The question here is which of 10 crystals of the CdI2 type has an elastic constant C12 of 41 GPa, within 1 GPa, where the elastic constant C12 is calculated with rev-vdW-DF2 in VASP one candidate at a time.

From previous calculations we already know the formation energy of each candidate. These values are listed here.

| candidate | formation energy (eV/atom) |
|---|---|
| PtSe2 | -0.38 |
| HfSe2 | -1.35 |
| TaSe2 | -0.79 |
| TaS2 | -1.18 |
| TiS2 | -1.48 |
| GeSe2 | -0.13 |
| TiTe2 | -0.72 |
| NiBr2 | -0.60 |
| MgCl2 | -2.07 |
| TiSe2 | -1.15 |

For crystals of the CdI2 type, earlier results suggest that the formation energy and the elastic constant C12 mostly rise together, so those with a higher formation energy tend to have a higher elastic constant C12. This guides the choice.

For TaS2, the first candidate, the calculation yields 33 GPa. Below target. A candidate with a higher formation energy is taken: TaSe2, formation energy = -0.79 eV/atom, giving 24 GPa. For TaSe2 the result went away from the target despite its formation energy, a reminder that the rule of thumb is only rough. The search continues. Because the result is too low, we choose GeSe2 next, whose formation energy of -0.13 eV/atom is higher. Its value is 41 GPa. Since the result agrees with the target value, 41 GPa, within the tolerance, this is the crystal we wanted.